Adjusting the share of Sr replaced by Mg to obtain a target lattice parameter a for Sr (hcp)

To locate the share of Sr replaced by Mg giving a lattice parameter a of 3.16 Å (within 0.05 Å) for Sr (hcp), a series of PET-OMat-S calculations was run in UPET. The grid of settings comprised 0, 12.5, 75 and 100 % only.

A first calculation was made at 0 % and gave 4.26 Å. The starting run was made at the end of the available range, and its value was too high. Only settings on one side were left, and 75 % was tried next. It gave 3.55 Å.

The target had not yet been reached, although the last step went the right way, so the next run was made at 100 %, with the result 3.18 Å. With this result inside the tolerance, the search ended.